To find out which biaxial strain in the (001) plane gives AlAs (zinc blende) a band gap of 1.145 eV, within 0.010 eV, we carry out a series of LDA calculations in GPAW. These calculations start from structures previously relaxed with PBEsol. Calculations are available only at the following settings: -3, -2, -1 and 0 %.

At 0 %, the first run gives 1.403 eV. Starting at the limit of the range, the first run gave too high a value. The remaining settings all lie on one side of it. Of these, -1 % comes next. Its run gives 1.319 eV. From a linear estimate based on the last two runs, the target should be reached near -3.1 %. The closest setting we can use is -3 %, and it yields 1.144 eV. This is within the tolerance, so the search ends here after three runs.